### Identification of a crystal with a specified formation energy among crystals that contain magnesium

Among 10 crystals that contain magnesium, the one with a formation energy of -1.845 eV/atom, within 0.100 eV/atom, is sought. The formation energy is calculated with PBEsol in GPAW for one candidate at a time. Values of volume per atom from earlier calculations are given for each candidate in the following table.

| candidate | volume per atom (Å³) |
|---|---|
| Mg6Bi3As (Cm) | 25.881 |
| MgTiAu2Ge2 (R3m) | 18.864 |
| MgCd2SeS2 (I-4m2) | 24.942 |
| Mg3Te2Se (P-3m1) | 23.829 |
| La2MgTiO6 (P4/mmm) | 11.847 |
| MgZnTe2 (P3m1) | 30.523 |
| MgHgS2 (P3m1) | 24.061 |
| RbNaMg2F6 (P4/mmm) | 12.673 |
| MgZn2Se3 (I-4m2) | 23.569 |
| MgSi2 (CdI2 type) | 19.033 |

For crystals that contain magnesium, it is known from earlier results that a larger volume per atom is mostly accompanied by a higher formation energy. This trend is used to select the next candidate.

As the first candidate, MgTiAu2Ge2 is calculated, and its formation energy comes out as -0.374 eV/atom.

The last result exceeds the target. A candidate with a smaller volume per atom is therefore calculated: La2MgTiO6 (11.847 Å³), which yields -3.230 eV/atom.

The last result falls short of the target. A candidate with a larger volume per atom is therefore calculated: RbNaMg2F6 (12.673 Å³), which yields -3.218 eV/atom.

The search was concluded without a match after three runs. Based on the results obtained and the rule used to guide the search, the sought crystal is expected to have a volume per atom between 12.673 Å³ and 18.864 Å³, but none of the untried candidates falls within this range. The closest result was obtained for RbNaMg2F6, with -3.218 eV/atom.